Among 11 crystals of three elements, I looked for one with a Young's modulus of 52 GPa, within 5 GPa. I calculated the Young's modulus with MACE-MPA-0 in MACE, one candidate at a time. Here are the candidates with their volume per atom, as found in earlier calculations:

| candidate | volume per atom (Å³) |
|---|---|
| Ti5NbO10 (Amm2) | 11.980 |
| AlNO4 (P3_221) | 10.274 |
| AgPd2Sn (Heusler) | 17.265 |
| Na3Cu5O4 (Cm) | 14.385 |
| Sc2AlCo (P4/mmm) | 17.181 |
| In4CuAg (I422) | 21.775 |
| ZrMoSi (P-62m) | 16.824 |
| Au2PbO4 (I4_1/a) | 14.601 |
| MnZnO2 (I4_1/amd) | 10.952 |
| Sn4Se3S (Pm-3m) | 27.096 |
| Al2Ni3Cu (P-6m2) | 11.913 |

For crystals of three elements, the earlier data suggest a pattern: the volume per atom and the Young's modulus mostly move in opposite directions. So when I needed a lower Young's modulus, I looked at candidates with a larger volume per atom.

The search began with MnZnO2, which gave a Young's modulus of 156 GPa. That is too high, so I moved to a crystal with a larger volume per atom: AgPd2Sn, at 17.265 Å³. It gave 54 GPa. AgPd2Sn gives 54 GPa, close enough to 52 GPa. In total I needed two runs.